We want the mean nearest-neighbour distance of CoNi2S4 (spinel) to be 2.1363 Å, within 0.0020 Å, and vary the biaxial strain in the (001) plane to get there. The calculations use r2SCAN in the unnamed code. Possible runs are restricted to the settings -2.4, -1.2, 0, +1.2 and +2.4 %.

Run 1 is at +1.2 %. It gives 2.1703 Å.

So far the result is too high. From physics we know that stretching a crystal usually moves its atoms apart. Following that, the next run is at 0 %, which gives 2.1623 Å.

The value came closer but is still short of the target, so we continue to −1.2 % and get 2.1490 Å.

Drawing a straight line through the last two points puts the target near −2.3 %. We run at −2.4 %, the closest setting, and get 2.1366 Å.

Since this lies within the tolerance, the setting is accepted and the search ends.